# Picking a crystal by its elastic constant C12 among crystals of four elements

We are looking among 8 crystals of four elements for one with an elastic constant C12 of 29 GPa, give or take 5 GPa. Each candidate is calculated separately with PET-OMat-S in UPET.

Earlier calculations provide the mean nearest-neighbour distance for every candidate, listed in the following table.

| candidate | structure | mean nearest-neighbour distance (Å) |
|---|---|---|
| NiAuSnBi | P3m1 | 2.68 |
| ZrTiNbN3 | P3m1 | 2.20 |
| Mn2NiAuBi2 | R3m | 2.66 |
| Ga2In3Sb4As | R3m | 2.70 |
| CrCdTeSe | R3m | 2.64 |
| MgZn2Cd3S6 | P3m1 | 2.46 |
| Zr2V2SiGe | P4mm | 2.63 |
| Be2AlGaIr4 | R-3m | 2.51 |

Earlier results for crystals of four elements show that those with a larger mean nearest-neighbour distance mostly have a lower elastic constant C12. We use this to choose the next candidate.

For Be2AlGaIr4, the first candidate, the elastic constant C12 is 160 GPa. Above the target, so a larger mean nearest-neighbour distance is next: Ga2In3Sb4As with 2.70 Å. Result: 27 GPa. So Ga2In3Sb4As does it: 27 GPa, reached in two runs.